## Which of the crystals of three elements has the wanted band gap

Which of 16 crystals of three elements has a band gap of 0.929 eV, within 0.090 eV? To find out, I calculated the band gap for one candidate at a time. I used rev-vdW-DF2 in VASP. Earlier calculations give the formation energy for every candidate. We collect them in the following table.

```
candidate          formation energy (eV/atom)
SnPS3 (C2/m)                          −0.4109
FeBN2 (P-6m2)                          0.0132
GePb5O8 (P-1)                         −1.3098
AlBN2 (Cmm2)                          −0.9098
TaSnSe4 (P-3m1)                       −0.5136
Ge3PbS4 (Pm)                          −0.4407
InBN2 (P-62m)                         −0.1440
CuSbH4 (Cmmm)                          0.5270
CrAsBr (P3m1)                         −0.2237
FeRu2Sn (Heusler)                      0.0269
B5SbN6 (Cm)                           −0.9568
AgAu3O8 (Amm2)                         0.0946
RbLiSe (P4/nmm)                       −1.2515
Cu2NCl (P-6m2)                         0.4197
SiGeP2 (R3m)                          −0.0406
Sn5Se7S3 (P3m1)                       −0.3817
```

We use a trend to guide the search. For crystals of three elements, earlier results link a higher formation energy to a smaller band gap in most cases.

1. The first crystal to be calculated is InBN2. It gives 1.055 eV.
2. The value lies above the target. A crystal with a higher formation energy is therefore next. This is FeBN2, at 0.0132 eV/atom. The result is 0.000 eV.
3. The last two results define a straight line. On this line, the target lies at a formation energy of about −0.1252 eV/atom. The next candidate is SiGeP2, with −0.0406 eV/atom. It gives 0.886 eV.

The result lies within the tolerance. This crystal is the answer, found after three runs.